### Selecting from crystals of two elements by Young's modulus

Among 13 crystals of two elements, one with a Young's modulus of 45 GPa (tolerance 6 GPa) is sought. The Young's modulus is calculated candidate by candidate using SevenNet-l3i5 in SevenNet 0.13.0. The mean nearest-neighbour distance of each candidate, known from earlier calculations, is listed below.

| candidate | structure | mean nearest-neighbour distance (Å) |
|---|---|---|
| AlMo3 | Fm-3m | 2.7208 |
| MnNi3 | Cu3Au type | 2.5180 |
| MnAg3 | Cu3Au type | 2.9020 |
| Co3Pd | Imm2 | 2.4773 |
| Si3Ge | P-4m2 | 2.3849 |
| Li2Lu | cubic Laves | 3.0294 |
| Ca3Ag2 | P4/mbm | 3.1360 |
| Ag2Au7 | P-31m | 2.9192 |
| ZrCo3 | Cu3Au type | 2.6542 |
| CoRu | Pm | 2.5080 |
| Fe4N | Pm-3m | 2.0026 |
| CoF2 | P4_2/mnm | 2.0544 |
| InP | rock salt | 2.7703 |

In earlier results for crystals of two elements, those with a larger mean nearest-neighbour distance have mostly had a lower Young's modulus. This trend, which holds for crystals of two elements, is used to guide the choice. First, MnAg3 is calculated: 66 GPa. The result exceeds the target, so a crystal with a larger mean nearest-neighbour distance is needed. Ag2Au7, with 2.9192 Å, gives 41 GPa. This crystal is therefore the one that was looked for, and no further candidates need checking.